The following runs, performed with LDA in the unnamed plane-wave code, seek the strain along [111] under uniaxial stress that brings the density of Si3SnC4 (P-43m) to 4.68 g/cm³, with a tolerance of 0.01 g/cm³. Calculations are available only at the following settings: -3.6, -2.4, -1.2 and 0 %.

The initial setting is 0 %, and the corresponding result is 4.60 g/cm³. So far the result is too low. It is known that stretching a crystal usually lowers its density. The search therefore moves to −2.4 %, which yields 4.68 g/cm³. The deviation from the target is within the tolerance, and the search stops here.